Here the task is to find, among 9 films that contain oxygen, a crystal with an electron affinity of 6.216 eV, within 0.200 eV. The electron affinity is calculated in VASP 6.6.1 with LAK, candidate by candidate. Before these calculations, the structures were relaxed with r2SCAN.

The table below lists the band gap of each candidate, taken from calculations made earlier.

```
candidate	crystal structure	film	band gap (eV)
MgHf2O5(010)	Cmcm	10.3 Å	3.796
HfO2(010)	P2_1/c	7.7 Å	2.130
MgBi2O6(100)	P4_2/mnm	7.3 Å	1.167
TiO2(10-11)	P6_222	7.8 Å	3.933
Li2GeO3(100)	Cmc2_1	4.8 Å	4.472
NbVO5(010)	Cm	9.3 Å	2.060
TaAlO4(110)	I4_1md	6.9 Å	4.056
InHO2(100)	Pmn2_1	10.0 Å	2.227
Nb2O5(110)	C2/m	7.3 Å	3.219
```

Previous results for films that contain oxygen show band gap and electron affinity mostly moving in opposite directions, those with a larger band gap having a smaller electron affinity. This guides the selection.

The search starts with Li2GeO3(100), which gives 1.930 eV.

Since the value is too low, MgBi2O6(100) is chosen next for its smaller band gap of 1.167 eV. It yields 7.075 eV.

The last two results, joined by a straight line, point to a band gap of about 1.719 eV. The next candidate is NbVO5(010), whose band gap of 2.060 eV comes closest, and it gives 4.940 eV.

Taken together, the results and the rule that guided the search place the wanted crystal at a band gap between 1.167 eV and 2.060 eV. None of the candidates not yet computed falls in this interval, so the search ends without a match. The closest result is that of MgBi2O6(100), at 7.075 eV.